### TaS2 (R3m): the biaxial strain in the (0001) plane at which a target Fermi velocity is reached

The Fermi velocity of TaS2 (R3m) is to be brought to 2.847 ×10⁵ m/s, within 0.020 ×10⁵ m/s, by choice of the biaxial strain in the (0001) plane. Runs at several settings are calculated with r2SCAN+D3(BJ) in the unnamed code. Runs may be carried out at -2, -1, 0, +1 and +2 %, and at no other settings.

A starting run at 0 % yields 2.691 ×10⁵ m/s. Too low a value is found, but one run does not show the direction. A second run at -2 % gives 2.836 ×10⁵ m/s. The target of 2.847 ×10⁵ m/s is met at -2 %, with 2.836 ×10⁵ m/s. Two runs were needed.